### Selection from crystals of space group P-6m2 that contain copper by net spin moment per atom

A crystal with a net spin moment per atom of 0.216 μB, within 0.030 μB, was sought among 11 crystals of space group P-6m2 that contain copper. The net spin moment per atom was calculated for one candidate after another with PBEsol in VASP 6.6.1. From earlier calculations, the following values of density of states near the Fermi level are available for the candidates:

| candidate | DOS within 0.2 eV of the Fermi level (states/eV per atom) |
|---|---|
| CoCu2Ag | 0.7 |
| In2CoCu | 0.7 |
| CoNi2Cu | 1.2 |
| NiCu9 | 0.4 |
| In2CuGeO6 | 0.1 |
| Co2CuAg | 1.1 |
| Co3NiCu3Hg | 0.9 |
| Co3NiCu3Ag | 0.8 |
| Mn2CoCuGe2 | 0.7 |
| ZnCo3NiCu3 | 0.8 |
| InCo3NiCu3 | 1.0 |

Among crystals of space group P-6m2 that contain copper, earlier results indicate that the net spin moment per atom is mostly larger where the density of states near the Fermi level is higher. This served as a guide in the search. A value of 0.693 μB was obtained for CoNi2Cu, the first candidate. The result exceeded the target, and In2CoCu, whose density of states near the Fermi level was 0.7 states/eV per atom, was chosen for its lower density of states near the Fermi level. It gave 0.207 μB. With this value the target of 0.216 μB is reached within the tolerance, and this crystal was taken as the answer after two runs.